This search looks through 11 crystals of three elements for an effective electron mass of 0.591 mₑ, within 0.030 mₑ. I ran PBE calculations in CP2K for one candidate after another. From earlier calculations I already have the band gap for every candidate, as shown in the following table.

| candidate | structure | band gap (eV) |
|---|---|---|
| TiSn3O8 | P2 | 1.8 |
| Zr2HfO6 | C2 | 4.6 |
| GeSiO3 | Amm2 | 2.8 |
| AlNO4 | P6_3mc | 4.1 |
| ScAlAs2 | R3m | 1.3 |
| Al3InO6 | Cm | 1.2 |
| Al4Bi2O9 | Pbam | 2.5 |
| ScAl2N3 | P6_3mc | 3.2 |
| Ga3InP4 | Cm | 0.9 |
| YAlN2 | P3m1 | 1.7 |
| Mg3ZnTe4 | P-43m | 1.8 |

For crystals of three elements, earlier results show that a larger band gap mostly goes with a larger effective electron mass, and I choose the next candidate on that basis.

Starting candidate: Mg3ZnTe4, result 0.154 mₑ. To bring the value up, I picked ScAl2N3, with a larger band gap (3.2 eV), and got 0.903 mₑ. A straight line through the last two results puts the target at a band gap of about 2.6 eV. Of the remaining candidates, Al4Bi2O9 comes nearest (2.5 eV), and it gave 0.578 mₑ. That matches the target of 0.591 mₑ within the tolerance, so this is the crystal I was after.